It is to be determined which of 8 crystals of space group Pmm2 that contain antimony reaches a lattice parameter a of 3.7943 Å, with a tolerance of 0.0600 Å. The calculations are run one candidate at a time in VASP, with r2SCAN+D3(BJ). The table below gives the known mean atomic mass of every candidate.

```
candidate   mean atomic mass (u)
AlInSbAs                   84.62
AlGaIn2Sb4                101.67
Al4B4SbN7                  23.19
AlB3SbN3                   27.90
SiGeSb2Cl2                 69.19
AlB3Sb4                    68.31
AlB7Sb8                    67.30
B7SbP8                     27.83
```

The candidates were chosen with the help of a trend seen in earlier results for crystals of space group Pmm2 that contain antimony: where the mean atomic mass is higher, the lattice parameter a is mostly larger as well. The search is started with B7SbP8. Its lattice parameter a is found to be 3.2563 Å. Too low a value is found, so the search moves to a higher mean atomic mass. For AlB3Sb4, with 68.31 u, 3.8576 Å is obtained. The linear estimate from the last two results is a mean atomic mass of about 64.05 u. The remaining candidate nearest to that is AlB7Sb8, at 67.30 u, and it gave 3.7893 Å. With 3.7893 Å, AlB7Sb8 lies within the tolerance, and the search ends after three runs.